The volume per atom of FeCu2SnS4 (Fmm2) should come to 20.19 Å³, within 0.02 Å³. Runs with SevenNet-l3i5 in SevenNet 0.13.0 search for the biaxial strain in the (001) plane that gives it. The only available settings are -1.5, 0, +1.5 and +3 %.

The first run, at 0 %, gives 20.03 Å³. Because stretching a crystal usually gives it more volume, a value that is too low points to +1.5 % as the next setting. It gives 20.19 Å³. That is close enough to the target of 20.19 Å³, and the search stops after two runs.